Screening crystals of space group Cmmm that contain silicon for a wanted mean nearest-neighbour distance

We have 11 crystals of space group Cmmm that contain silicon and want the one whose mean nearest-neighbour distance is 2.347 Å, within 0.020 Å. Each candidate gets its own PBEsol calculation in VASP, one after another.

The table below gives the mean atomic mass, which we already have for each candidate.

```
candidate   mean atomic mass (u)
HfSiSn2O8                     48
HfNb2Si3                      75
NbWSi4                        65
VCo3Si8                       38
VW2MoSi8                      62
Ba3SrSi8                      60
Co3PdSi8                      42
CoNiRu2Si4                    54
TiVSi2                        39
Ti2SiO                        35
Ni5Si3                        47
```

Earlier results for crystals of space group Cmmm that contain silicon show that a higher mean atomic mass mostly goes with a larger mean nearest-neighbour distance, and we use that to pick the next candidate.

Beginning with Ba3SrSi8, we get a mean nearest-neighbour distance of 2.702 Å. The value lies above the target. A crystal with a lower mean atomic mass should help, so Co3PdSi8 (42 u) is next, giving 2.303 Å. The linear estimate from the last two results is a mean atomic mass of about 44 u. Of those left, Ni5Si3 is nearest, with 47 u, and it comes out at 2.343 Å. So this is the crystal we were looking for.